Here we look for a pressure that brings the volume per atom of MoB (I4_1/amd) to 10.23 Å³. The tolerance is 0.01 Å³. The runs use PET-MAD-S 1.6 in UPET. Only a fixed set of settings can be run: 0, 2, 4 and 6 GPa.

The first run, at 0 GPa, gives 10.31 Å³. The last value was too high. Since pressure lowers the volume per atom, the right move is toward 2 GPa. The result there is 10.23 Å³. Good, that is within the tolerance. No more runs are needed.